For Fe4Co3Pd (Im-3m), a volume per atom of 11.734 Å³ is wanted, within 0.010 Å³. The strain along [111] under uniaxial stress that gives it is found from EAM calculations in LAMMPS. The runs are limited to -1.5, 0, +1.5 and +3 %.

The first run is made at 0 %. It gives 11.822 Å³.

-1.5 % is chosen next. The reason is that the current value is too high and stretching a crystal usually gives it more volume. The run at -1.5 % gives 11.727 Å³.

This lies within the tolerance of the target. The search is finished after two runs.

Interpolated between runs, the exact value 11.734 Å³ would lie at about -1.39 %.